The goal is a band gap of 4.718 eV, within 0.200 eV, among 12 films that contain boron. Each candidate is calculated in turn, using PBEsol in VASP 6.6.1.

For each candidate, the mean nearest-neighbour distance from earlier calculations is as follows.

| candidate | crystal structure | film | mean nearest-neighbour distance (Å) |
|---|---|---|---|
| InBSbN(11-20) | P3m1 | 3.6 Å | 1.776 |
| Al2BN3(10-10) | – | 8 Å, B at the surface | 1.689 |
| AlFe2B2(100) | Cmmm | 7.2 Å | 1.977 |
| GaB2N3(100) | Imm2 | 5.4 Å | 1.558 |
| Pd3B(001) | Pnma | 12.1 Å | 2.106 |
| BN(10-10) | wurtzite | 4.4 Å | 1.418 |
| CrB2(11-20) | – | 7 Å, Cr at the surface | 1.865 |
| Mg3BN3(110) | P4/mmm | 4.4 Å | 1.752 |
| LiBeBO3(010) | P-1 | 7.9 Å | 1.491 |
| In2B2SbP3(11-20) | – | 7 Å, Sb at the surface | 2.128 |
| RhB(10-10) | NiAs type | 5.8 Å | 2.047 |
| InBSbP(11-20) | P3m1 | 3.9 Å | 2.111 |

For films that contain boron, earlier results mostly pair a larger mean nearest-neighbour distance with a smaller band gap. Candidates are picked with this in mind.

We start with CrB2(11-20), which gives 0.000 eV. Below target, so we choose a smaller mean nearest-neighbour distance. BN(10-10) (1.418 Å) gives 4.582 eV. Here the search ends, since this is the crystal that was looked for.